Objective: find the strain along [001] under uniaxial stress at which the transverse strain of Sc3GaInN5 (I4mm) reaches -0.192 % within 0.030 %. Each run is a SevenNet-0 calculation in SevenNet. Runs are available only at the following settings: -1, -0.5, +0.5 and +1 %.

The first run is made at -0.5 % and gives 0.149 %. Because a crystal that is stretched in one direction usually shrinks across it, and the value obtained so far is too high, the search moves to +0.5 %. This run gives -0.137 %. Moving further in the same direction, to +1 %, gives -0.269 %. Between +0.5 % and +1 %, two neighbouring settings, the computed value passes through the target of -0.192 %. Neither run lies within the tolerance, however. The nearest value, -0.137 %, belongs to +0.5 %. A linear fit through both results reaches the target at about +0.71 %.